Which of 11 crystals of space group Pm that contain sulfur has a lattice parameter b of 3.725 Å, within 0.020 Å? The lattice parameter b is calculated with LDA in CP2K, one candidate at a time.

For each candidate, the mean atomic mass is known in advance. The table lists it.

\begin{tabular}{lr}
\hline
candidate & mean atomic mass (u) \\
\hline
Fe2Sb2PS & 69.7 \\
Al4Te2SeS & 59.3 \\
Al8Se7S & 50.0 \\
Bi2Sb2Te2Se3S & 118.6 \\
Ga4Te2SeS & 80.6 \\
In4Te2SeS & 103.2 \\
CdCoSb2S2 & 79.8 \\
ZnHg3Se2S2 & 111.2 \\
Cu3PS4 & 43.7 \\
Pb6Te2Se3S & 147.3 \\
Cd2Hg8TeSeS8 & 114.6 \\
\hline
\end{tabular}

The search is guided by earlier results for crystals of space group Pm that contain sulfur, in which a higher mean atomic mass mostly came with a larger lattice parameter b.

First, Ga4Te2SeS is calculated. Result: 3.857 Å. The result exceeds the target. Next comes Fe2Sb2PS, whose mean atomic mass is lower at 69.7 u. Result: 3.105 Å. A straight line through the two latest results gives a mean atomic mass of about 78.7 u. CdCoSb2S2 comes nearest with 79.8 u, and its result is 3.726 Å. The crystal meets the criterion, so no further candidate is needed. Total: three runs.